We want the volume per atom of ZrHfGe2O8 (I-4) to come to 10.804 Å³, give or take 0.020 Å³, and we look for the biaxial strain in the (001) plane that does this. Each run is a SevenNet-0 calculation in SevenNet. Only -2, -1, 0, +1 and +2 % can be chosen as settings for a run.

We begin with 0 %, which gives 10.685 Å³.

At this point the value is too low. Recall that stretching a crystal usually gives it more volume. Following this, we move to +1 %, which gives 10.802 Å³. This is close enough to 10.804 Å³, so the search is complete after two runs.